# Finding a crystal with a given density among crystals that contain sulfur

Among 13 crystals that contain sulfur, which one has a density of 4.07 g/cm³, within 0.08 g/cm³? To answer this, we calculate the density with MACE-MPA-0 in MACE, one candidate after another.

The mean atomic mass requires no new calculation. The table shows it for every candidate.

| candidate | structure | mean atomic mass (u) |
|---|---|---|
| Sn4TeS7 | R3m | 68.9 |
| ZrS | P4/nmm | 61.6 |
| Mg2CdSnS4 | P4/mmm | 51.0 |
| CdBiS2I | C2/m | 102.5 |
| LaTiS2N | I2_12_12_1 | 53.0 |
| Sn2TeS | P4/mmm | 99.3 |
| Cd5Se2S3 | R3m | 81.6 |
| Zn2SeS | P6_3mc | 60.4 |
| Ca3GeS | Pnma | 45.0 |
| MnCoSeS | P-6m2 | 56.2 |
| Mn2TeS | P-6m2 | 67.4 |
| MgHg3S3O | P3m1 | 92.3 |
| Cu3Se2S | Cmcm | 63.4 |

For crystals that contain sulfur, earlier results indicate that the mean atomic mass and the density tend to rise together. This informs which candidate to try.

The starting candidate is Zn2SeS. The value obtained is 4.56 g/cm³. This is too high. The next candidate should have a lower mean atomic mass. We take Mg2CdSnS4, with a mean atomic mass of 51.0 u. It gives 4.08 g/cm³. This is the crystal we were looking for.